# Locating the biaxial strain in the (001) plane at which CaSiO3 (cubic perovskite) reaches a target mean nearest-neighbour distance

We want to find the biaxial strain in the (001) plane at which CaSiO3 (cubic perovskite) has a mean nearest-neighbour distance of 1.9262 Å, give or take 0.0010 Å. The runs use PBEsol in VASP. We can run the calculation at -2.25, -1.5, -0.75 and 0 %, and at no other setting.

Our starting point is 0 %, which gives 1.9354 Å. The result so far is too high, and stretching a crystal usually moves its atoms apart. On that basis the search continues with −1.5 %, which returns 1.9165 Å. The last two points, joined by a straight line, suggest about −0.73 %. We take the nearest available setting, −0.75 %, which gives 1.9259 Å. With this result inside the tolerance, the search is complete. It took three runs in total.